## The volume per atom of SiGe5N8 (F-43m) as a function of biaxial strain in the (001) plane

The goal is a volume per atom of 9.32 Å³ for SiGe5N8 (F-43m), with a tolerance of 0.02 Å³. We vary the biaxial strain in the (001) plane and calculate each case with PBEsol in Quantum ESPRESSO. The choice is restricted. Runs are possible at -3, -2, -1 and 0 %, and not at values in between.

Our first run is at 0 %. It yields 9.68 Å³.

Here the result is too high. Since stretching a crystal usually gives it more volume, we can tell where to look rather than guess. The next run uses −1 %, and it yields 9.56 Å³.

From the last two points, a straight line predicts the target at roughly −3.0 %. At −3 %, the nearest available setting, we get 9.33 Å³.

This meets the target of 9.32 Å³ within the tolerance. The search took three runs.

All runs mentioned above are shown in the table below. Their order follows the order of the work.

| strain (%) | volume per atom (Å³) |
|---|---|
| 0 | 9.68 |
| −1 | 9.56 |
| −3 | 9.33 |